**Solution: choosing one of the crystals of space group R3m by its mean nearest-neighbour distance**

The task is to pick from 11 crystals of space group R3m one whose mean nearest-neighbour distance is 2.441 Å, to within 0.020 Å. I run PBE calculations in CP2K 2026.2 for one candidate after another.

The table lists the mean atomic mass, which I already have for all candidates.

| candidate | mean atomic mass (u) |
|---|---|
| Ga2In2SbP3 | 73 |
| Ga2AsP | 61 |
| HfSiGe2 | 88 |
| Y2Sc2AlN5 | 36 |
| AlIn3N4 | 53 |
| YAuTe2 | 135 |
| HfZnO2F2 | 52 |
| LiGaS2 | 35 |
| AlIn4As3P2 | 77 |
| Al2AsP | 40 |
| In2AsP | 84 |

In earlier results for crystals of space group R3m, the mean nearest-neighbour distance is mostly larger when the mean atomic mass is higher. This tells me which candidate to try.

I start with Y2Sc2AlN5, whose mean nearest-neighbour distance comes out as 2.276 Å. The value is too low, so the next candidate is Ga2AsP, with a higher mean atomic mass of 61 u. It yields 2.421 Å. With this I have found the crystal for the target of 2.441 Å after two runs.